### Screening of crystals that contain gallium for a target effective hole mass

From a set of 11 crystals that contain gallium, a crystal with an effective hole mass of 0.359 mₑ, within 0.007 mₑ, is to be found by successive r2SCAN calculations with GPAW. The crystal structures had been relaxed beforehand with PBE+D3(BJ).

Earlier calculations provide the band gap of every candidate, and these values are collected below.

| candidate | structure | band gap (eV) |
|---|---|---|
| Ga2SeS | P6_3mc | 1.57 |
| LiGaBr4 | Cmmm | 1.51 |
| Ga3InSe4 | P3m1 | 1.07 |
| Ga3InS4 | P3m1 | 1.68 |
| Ga4In4Se7S | P3m1 | 0.89 |
| Ga4SeS3 | P3m1 | 1.71 |
| Al3Ga5Te8 | P3m1 | 0.59 |
| GaInS2 | P-6m2 | 1.45 |
| Ga2In2Se3S | P3m1 | 1.01 |
| GaInS2 | P6_3mc | 1.41 |
| GaInSe2 | Cm | 0.81 |

For crystals that contain gallium, it is known from earlier results that the effective hole mass is mostly larger where the band gap is larger. This relation is applied when candidates are chosen. For GaInS2 (P-6m2), chosen as the starting candidate, the effective hole mass is found to be 0.406 mₑ. The result lies above the target, and the next candidate is therefore GaInS2 (P6_3mc), whose band gap is smaller at 1.41 eV. A value of 0.359 mₑ is obtained. With this value, the target of 0.359 mₑ is reached, and this crystal was taken as the answer after two runs.